**Strain along [100] under uniaxial stress as a control on the minimum direct gap of Ti2Pt2SiGe (P-4m2)**

We ask at which strain along [100] under uniaxial stress the minimum direct gap of Ti2Pt2SiGe (P-4m2) reaches 0.87 eV, within 0.02 eV, and answer this with PBEsol calculations in the unnamed plane-wave code. It should be kept in mind that the calculations were restricted to -3.6, -2.4, -1.2 and 0 %.

A first calculation at -2.4 % gives a value of 0.74 eV. This is too low, and a single run does not show which way to go, so a second run is made at -1.2 %. It gives 0.82 eV.

Fitting a straight line to the last two results gives an estimate of about -0.4 %. The nearest available choice is 0 %, where the calculation returns 0.90 eV. It is not possible to reach 0.87 eV within the tolerance with the available settings. The two neighbouring settings -1.2 % and 0 % give results on either side of it, the closer being 0 % at 0.90 eV. Taking a straight line between them, the target would correspond to about -0.4 %.